## Searching crystals of space group Cm that contain phosphorus for a crystal with a given band gap

Among 8 crystals of space group Cm that contain phosphorus, the search looks for one with a band gap of 0.228 eV, within 0.050 eV. Each candidate is calculated separately with WC in SIESTA. A prior relaxation with PBE provided the crystal structures for these calculations.

The table below gives the known mean atomic mass for every candidate.

```
candidate,mean atomic mass (u)
Al2Ga2InAs4P,63.89
Al6AsP5,32.64
In6AsP5,76.56
Ga6AsP5,54.01
Nb2AsP,72.93
Ta2AsP,116.95
Al2Ga2InP5,46.31
Al2Ga2AsP3,45.16
```

In crystals of space group Cm that contain phosphorus, the band gap is mostly smaller when the mean atomic mass is higher, as earlier results show. The search uses this trend to pick candidates.

The search starts with Ga6AsP5, which gives 0.659 eV.

Too high. The next candidate, In6AsP5, has a higher mean atomic mass of 76.56 u and gives 0.196 eV.

This crystal is the one that was looked for, and the search ends after two runs.